Our goal here: a volume per atom of 25.45 Å³ for In4Ag3AuI4N4 (C2), within 0.02 Å³, by choosing the right strain along [010] under uniaxial stress. All runs are done with PBE in VASP 6.6.1. The available settings are -1.2, 0, +1.2 and +2.4 %. Nothing in between can be computed.

At 0 %, our first calculation gives 25.15 Å³. The result so far is too low. Since stretching a crystal usually gives it more volume, the next run uses +2.4 %, which gives 25.45 Å³. That falls within the tolerance, so the search is finished.